We calculate the ionisation energy of 13 films that contain oxygen one after another, with r2SCAN in the unnamed plane-wave code, until one lands within 0.20 eV of 6.76 eV.

Earlier calculations give the mean nearest-neighbour distance of each candidate:

```
candidate       crystal structure    film  mean nearest-neighbour distance (Å)
SiGeO4(010)                  Cmmm  12.3 Å                               1.7878
LaInCu2O4(010)               C2/m   3.6 Å                               1.8840
CaO2(010)                    C2/c   8.9 Å                               1.7616
Mg3ZnO4(11-20)               R-3m   4.5 Å                               2.0314
TiO2(001)                  P2_1/c   5.0 Å                               1.8078
ZnSiO3(11-20)                 R-3   4.8 Å                               1.7581
GaCuO2(100)                Pna2_1   8.0 Å                               1.8407
HgSO4(100)                 Pmn2_1   6.6 Å                               1.6069
AlInO3(10-10)            P6_3/mmc   5.6 Å                               1.8883
CaZnO2(11-20)                R-3m   4.8 Å                               2.1150
SrW2O6(010)                  C2/m  17.6 Å                               1.9410
La3LuO6(010)                   Cm   3.8 Å                               2.2047
ZrGeO4(010)                  Cmmm  16.7 Å                               1.9287
```

Among films that contain oxygen, earlier results show that a larger mean nearest-neighbour distance mostly goes with a lower ionisation energy. This guides the choice. The search begins with Mg3ZnO4(11-20), whose ionisation energy is 4.41 eV. The result falls short of the target. We move to a smaller mean nearest-neighbour distance and pick SiGeO4(010) (1.7878 Å), which gives 8.13 eV. By a straight line through the last two results, the target lies near a mean nearest-neighbour distance of 1.8775 Å. Closest among those left is LaInCu2O4(010) with 1.8840 Å, and it gives 4.95 eV. A linear estimate points to a mean nearest-neighbour distance of roughly 1.8292 Å. The closest remaining candidate is GaCuO2(100), with 1.8407 Å. It yields 5.29 eV. Since the value is too low, we choose TiO2(001), whose mean nearest-neighbour distance is smaller at 1.8078 Å. Its result is 7.81 eV. After five runs, no candidate remains in the expected range. Judging by the results and the rule behind the search, the wanted crystal should have a mean nearest-neighbour distance between 1.8078 Å and 1.8407 Å. No untried crystal lies there. The closest result comes from TiO2(001), with 7.81 eV.